# Finding the share of Pd replaced by Ni that gives CuPd2Sn (Pmmm) the wanted density

The question here is which share of Pd replaced by Ni gives CuPd2Sn (Pmmm) a density of 10.1 g/cm³, within 0.1 g/cm³, and we settled it with MACE-MPA-0 calculations in MACE. Calculations are available only at 0, 25, 62.5, 87.5 and 100 %, so the answer is limited to these settings.

The search began at 100 %, where the value is 9.3 g/cm³. With the first run at an extreme setting giving too low a value, there was only one way to go, and 87.5 % was run next, giving 9.5 g/cm³. From a straight line through the two latest points, the target should lie at about 50 %. The closest setting, 62.5 %, gives 9.7 g/cm³. The change was in the right direction but too small, and the next run, at 25 %, goes further. It gives 10.1 g/cm³. That is close enough to the target, 10.1 g/cm³, and the search stops here after four runs.